## Searching crystals of space group C2/m for a given minimum direct gap

The minimum direct gap is to be 1.621 eV, within 0.100 eV, for one of 11 crystals of space group C2/m. Candidates are calculated singly with r2SCAN+D3(BJ), using the unnamed plane-wave code.

We begin with the volume per atom of each candidate, known from earlier calculations.

| candidate | volume per atom (Å³) |
|---|---|
| BiSbS3 | 25.839 |
| HfSeS | 23.957 |
| MgZnO2 | 9.386 |
| HfSn2Se2S4 | 24.215 |
| Sc2O3 | 11.909 |
| BiSe2 | 27.834 |
| As2S3 | 21.707 |
| H4C9SN2 | 10.528 |
| PS2 | 20.378 |
| BiSbSe3 | 28.505 |
| BiCl | 31.407 |

Earlier results for crystals of space group C2/m show that those with a larger volume per atom mostly have a smaller minimum direct gap. This guides the choice.

The first candidate is Sc2O3. Its minimum direct gap comes out at 4.512 eV. Above target, so the next candidate has a larger volume per atom. This is BiCl, at 31.407 Å³, giving 0.835 eV. A linear estimate from the last two results gives a volume per atom of roughly 27.239 Å³. The closest remaining candidate is BiSe2, at 27.834 Å³, which gives 1.020 eV. Below target, so the next candidate has a smaller volume per atom. This is HfSeS, at 23.957 Å³, giving 0.933 eV. Contrary to the rule of thumb, HfSeS took the result further from the target. The volume per atom alone does not decide the matter, and we go on. Since the value falls short of the target, we choose a smaller volume per atom: PS2 (20.378 Å³), which gives 1.654 eV. That matches the target within the tolerance, and the search is complete after five runs.